Share of Hf replaced by Ti as a control on the lattice parameter a of Hf (hcp)

This search looks for the share of Hf replaced by Ti that brings the lattice parameter a of Hf (hcp) to 3.1469 Å within 0.0100 Å. All runs use PBE in VASP. Only the settings 0, 25, 50, 75 and 100 % were available for the runs.

The first run, at 50 %, gives 3.1008 Å. A second run at 25 % is needed, because the value is too low and one point alone does not show the direction. It gives 3.1502 Å. This is within the tolerance, and the search ends after two runs. For exactly 3.1469 Å, interpolation between the runs gives about 26.7 %.